Which biaxial strain in the (111) plane brings the longitudinal speed of sound of SrTe (rock salt) to 3.458 km/s within 0.008 km/s? PBEsol runs in Quantum ESPRESSO 7.5 decide it. Settings other than 0, +1.2, +2.4 and +3.6 % cannot be run.

Beginning at +1.2 %: 3.566 km/s. Too high. A second run at 0 % shows which way to go. It gives 3.621 km/s. A straight line through the last two runs reaches the target near +3.6 %. The nearest available setting is +3.6 %, which gives 3.455 km/s. The target of 3.458 km/s is met within tolerance, so the search stops here.